We look among 11 crystals that contain tin for one with a band gap of 2.326 eV, to within 0.200 eV. Each candidate is calculated separately with G0W0@PBE in VASP. Before these calculations, all structures had been relaxed with r2SCAN. The mean atomic mass is already known for every candidate and is listed below.

```
candidate           mean atomic mass (u)
ZnGe2SnO7 (C2)                        40
Ti2SnO6 (C2)                          34
SiSn (zinc blende)                    73
SnPbO3 (Amm2)                         75
SnSiO4 (F-43m)                        35
SnSiO4 (P2_1/c)                       35
SiGe2SnO8 (P-1)                       35
ZrSn2PbO6 (Fm-3m)                     63
HfTi2SnO8 (Imm2)                      43
SiSn (P-6m2)                          73
SnSiO4 (Pnc2)                         35
```

In earlier results for crystals that contain tin, candidates with a higher mean atomic mass mostly showed a smaller band gap. That trend guides the selection here.

Run 1: HfTi2SnO8, giving 3.343 eV.

Too high. We move to a crystal with a higher mean atomic mass, namely ZrSn2PbO6 (63 u), which gives 2.236 eV.

This crystal meets the target of 2.326 eV within the tolerance, so it is the one we were looking for, found after two runs.